**The mean nearest-neighbour distance of crystals that contain nickel compared with a target value**

Using PBE in the unnamed plane-wave code, we calculate the mean nearest-neighbour distance of 13 crystals that contain nickel one by one until one reaches 2.549 Å, within 0.030 Å.

For all candidates the mean atomic mass is known beforehand. The table below gives it.

| candidate | structure | mean atomic mass (u) |
|---|---|---|
| NiAgO2 | P6_3/mmc | 50 |
| LaNi2GeSn | I4mm | 90 |
| NiCuRh2F12 | P-1 | 35 |
| FeNi3PtIr3 | P-4m2 | 125 |
| Mn4Fe3Co4Ni4Cu | I4mm | 58 |
| Ni3Pd3Sn2 | Pm | 92 |
| NiAgRu | Fmm2 | 89 |
| NiAgSnSb | Pmn2_1 | 102 |
| Zr4NiPd3Sn4 | P-43m | 101 |
| La4NiS6O | P6_3mc | 69 |
| NiCu2Rh | Pmm2 | 72 |
| MnFe4Ni11 | Cm | 58 |
| Ga4Ni | I4/mmm | 68 |

Within crystals that contain nickel, the mean nearest-neighbour distance has mostly been larger where the mean atomic mass is higher, according to earlier results. This rule, limited to crystals that contain nickel, steers the choice of candidates.

We begin with LaNi2GeSn. Its mean nearest-neighbour distance comes out as 2.585 Å.

That is too high, so the next candidate has a lower mean atomic mass: NiAgRu, with 89 u. It gives 2.538 Å.

This crystal is the one that was looked for, so the search ends here.